**Crystals that contain barium screened for a given formation energy**

A formation energy of −1.7451 eV/atom, within 0.1000 eV/atom, is looked for among 13 crystals that contain barium. Candidates are calculated singly with PBE in VASP 6.6.1.

The mean nearest-neighbour distance of each candidate, known from earlier calculations, is listed in the table below.

```
candidate      structure  mean nearest-neighbour distance (Å)
Ba2Mg3ZrHfCo2         Pm                               2.8280
Ba2GdSbO6          Fm-3m                               2.2473
Ba3V2CdO9          P-3m1                               2.0918
BaEuAl8             Cmmm                               2.8044
BaSrCuWO6            I-4                               2.1054
BaSn2PbO6         P4/nbm                               2.2182
Ba2TaAlO6         P4/mmm                               2.1535
Ba2MgS3              P-6                               2.6183
BaCaSn2O6           Imm2                               2.1789
Ba2Ti2N3F3            Cm                               2.1166
BaPd2Bi2          P4/mmm                               2.9989
BaO               P4/nmm                               2.5829
BaNaGa2InP4        P-42m                               2.6221
```

Previous calculations on crystals that contain barium mostly show a higher formation energy for those with a larger mean nearest-neighbour distance. The search was guided accordingly.

For Ba2Ti2N3F3, the first candidate, a formation energy of −2.1007 eV/atom is calculated.

The result is below the target. BaSn2PbO6, whose mean nearest-neighbour distance is larger (2.2182 Å), is calculated next, and −1.7680 eV/atom is obtained.

The target of −1.7451 eV/atom is met within the tolerance, so this crystal is the one that was looked for.